Our search covers 14 crystals that contain aluminium. The target is a formation energy of -0.68 eV/atom with a tolerance of 0.08 eV/atom. Each step is one calculation with PBE in VASP 6.6.1.

The mean nearest-neighbour distance of each candidate has been calculated before. These results are collected below.

| candidate | structure | mean nearest-neighbour distance (Å) |
|---|---|---|
| Sc3AlC | Pm-3m | 2.44 |
| Al2NiRu | P4mm | 2.54 |
| AlCu2Ag2 | Immm | 2.68 |
| AlGa3O6 | R32 | 1.93 |
| Al4Ni2AgRu | R-3m | 2.53 |
| Al3Ag | C2/m | 2.85 |
| Pr2TiAlO6 | R-3 | 2.03 |
| Li3Al2 | R-3m | 2.73 |
| LuSc3AlN5 | R3m | 2.23 |
| Al6Te7 | P2_1/m | 2.76 |
| Al7Ir3WMo | P312 | 2.65 |
| Cr2AlC | P6_3/mmc | 2.14 |
| AlAgPtRu2 | I4mm | 2.64 |
| Al5GaSb3As2P | Pm | 2.53 |

We can make use of earlier results for crystals that contain aluminium. In those, the mean nearest-neighbour distance and the formation energy mostly rise together, so a larger mean nearest-neighbour distance points to a higher formation energy.

First in line is Al7Ir3WMo. The calculated formation energy is -0.35 eV/atom. The value is above the target. We therefore choose Al2NiRu, which has a smaller mean nearest-neighbour distance of 2.54 Å, and obtain -0.68 eV/atom. The result lies within the tolerance, so we have found the crystal we wanted after two runs.